For Ga3InTeSe3 (P3m1), the biaxial strain in the (0001) plane is varied until the density reaches 5.234 g/cm³, within 0.010 g/cm³. Each value comes from MACE-MPA-0+D3(BJ) in MACE. Runs are restricted to 0, +1, +2 and +3 %, and no other settings can be requested.

At 0 %, the calculation gives 5.305 g/cm³. The value so far is too high. Since stretching a crystal usually lowers its density, the next setting is +1 %, which gives 5.229 g/cm³. This meets the target of 5.234 g/cm³ within tolerance, and the search ends after two runs in total.